At which strain along [001] under uniaxial stress does BeGeP2 (I-42d) have a uniaxial stress of 1.88 GPa? A deviation of up to 0.40 GPa is accepted. The search uses PBEsol calculations run in GPAW. Runs are possible only at the following settings: -3, -1.5, +1.5 and +3 %.

The first run is made at +3 %. It gives 3.89 GPa.

Status: the value is too high. Known relation: more stretching needs more tensile stress. Next setting: -1.5 %. Result: -1.86 GPa.

Drawing a straight line through the last two runs puts the target at about +1.4 %. The run is made at +1.5 %, as close as possible. It gives 1.92 GPa.

This lies within the tolerance. The search ends after three runs.